Which of 10 crystals of space group P-1 has a band gap of 4.306 eV, within 0.090 eV? The band gap is calculated with HSE06@PBE in GPAW 26.7.0, one candidate at a time. The geometries come from an earlier relaxation with PBE. Already available for all candidates is the mean atomic mass:

| candidate | mean atomic mass (u) |
|---|---|
| Rb4SnO4 | 58.29 |
| Na4TaSb3O12 | 41.51 |
| Cd2B2O5 | 36.27 |
| KInBP2HO9 | 24.78 |
| K4SnO4 | 37.68 |
| Na4SnO4 | 30.52 |
| Na4TeO5 | 29.96 |
| SrAs2H4O8 | 24.63 |
| NaZnP2HO7 | 21.94 |
| Y2TaNbO8 | 48.30 |

Earlier results for crystals of space group P-1 show that those with a higher mean atomic mass mostly have a smaller band gap. This guides the choice here.

Calculated first, Rb4SnO4 has a band gap of 3.703 eV. Below the target. A lower mean atomic mass is tried with Y2TaNbO8 (48.30 u), which gives 4.269 eV. This is the crystal that was sought, and the search ends.